# Matching a required Young's modulus among crystals of three elements

Which of 10 crystals of three elements has a Young's modulus of 39.05 GPa, within 2.00 GPa? The Young's modulus is calculated with PET-MAD-S 1.6+D3(BJ) in UPET 0.3.1 for one candidate at a time. Previous calculations provide the mean nearest-neighbour distance for all candidates.

\begin{tabular}{lrr}
\hline
candidate & structure & mean nearest-neighbour distance (Å) \\
\hline
MgSnO3 & R-3 & 2.034 \\
Al8Se7S & P3m1 & 2.428 \\
Cd7Se3S4 & R3m & 2.561 \\
GeSnS4 & P2/m & 2.456 \\
HfPtS4 & P2/m & 2.440 \\
ZrSnS4 & P2/m & 2.564 \\
Cd4TeSe3 & P-43m & 2.674 \\
Ba3SrF8 & Pm-3m & 2.574 \\
Al4GaAs5 & Cm & 2.445 \\
LiBiI4 & Imma & 3.011 \\
\hline
\end{tabular}

For crystals of three elements, previous results indicate that the Young's modulus is mostly lower where the mean nearest-neighbour distance is larger. The search uses this to select candidates. First, MgSnO3 is calculated. Its Young's modulus comes out as 225.66 GPa. Too high a result calls for a larger mean nearest-neighbour distance. The choice falls on Cd4TeSe3, whose mean nearest-neighbour distance is 2.674 Å, and it gives 38.69 GPa. With this result the search is complete after two runs, and this crystal is the one sought.